Target maximum zone-centre phonon frequency without LO shift 624.0 cm⁻¹, tolerance 20.0 cm⁻¹, among 16 crystals of four elements. Calculations one candidate at a time, SevenNet-l3i5 in SevenNet 0.13.0. Candidates with their known mean atomic mass:

| candidate | mean atomic mass (u) |
|---|---|
| MnCoNi3Pd3 (P-4m2) | 76.2 |
| Pd2PtRuSi4 (Pm) | 77.7 |
| Sc2SnPbO6 (Pmm2) | 51.2 |
| YAlGa2N4 (R3m) | 38.9 |
| Ti2Nb3WN6 (P3m1) | 53.5 |
| MgZnAgGe (F-43m) | 67.5 |
| Gd2TiAlO6 (P4/mmm) | 48.5 |
| LaTaN2F2 (Cmc2_1) | 64.3 |
| Co2NiPdP2 (P-62m) | 57.5 |
| YNbCd2O6 (Fm-3m) | 50.3 |
| TiNi3PtSi (P3m1) | 74.5 |
| Hf2SiGeO8 (Pmmm) | 48.8 |
| AlIn2Cu3O6 (P-3m1) | 45.3 |
| LaSc2BiO6 (P4/mmm) | 53.4 |
| KCuH2O2 (Amm2) | 22.8 |
| Cd4TeSeS2 (Cm) | 90.0 |

The choice of candidate relies on earlier results for crystals of four elements, in which a higher mean atomic mass mostly came with a lower maximum zone-centre phonon frequency without LO shift.

The first candidate, MgZnAgGe, gives 187.7 cm⁻¹. A lower mean atomic mass should raise the result. Candidate Ti2Nb3WN6 (53.5 u) gives 606.8 cm⁻¹. Ti2Nb3WN6 meets the target with 606.8 cm⁻¹, after two runs.